The question is at which share of As replaced by P the formation energy of CdAs2 (I4_122) reaches −0.104 eV/atom, within 0.003 eV/atom. Calculations with PBEsol in VASP 6.6.1 are used to answer it. The accessible settings are limited to 0, 25, 50, 75 and 100 %, and the answer is therefore confined to these values.

A first calculation was made at 50 %. It gave −0.050 eV/atom. As the value is too high and the direction is not yet known, a second point was calculated at 75 %. The result was −0.077 eV/atom.

A linear estimate from the last two results places the target near 100 %. The run at 100 %, the closest setting available, gave −0.105 eV/atom. The result agrees with the target of −0.104 eV/atom within the tolerance, so no further runs are needed. The search took three runs.